Finding the strain along [100] under uniaxial stress at which TiCo2NiSi2 (Pmc2_1) reaches a target uniaxial stress

Finding the strain along [100] under uniaxial stress at which the uniaxial stress of TiCo2NiSi2 (Pmc2_1) is −4.137 GPa, within 0.500 GPa, took several PBEsol calculations in VASP 6.6.1, which I describe below. Bear in mind that the calculations can be set up at -3, -1.5, +1.5 and +3 % and at no other settings.

My starting point was +3 %, and the result there was 4.757 GPa.

The value so far was too high, and since more stretching needs more tensile stress, the next setting had to lie on the side that corrects this. I chose −1.5 %, which gave −2.236 GPa.

On a straight line through the previous two points the target falls at about −2.7 %. Taking the nearest setting, −3 %, gave −4.363 GPa.

Since this lies within the tolerance, the search was complete after three runs.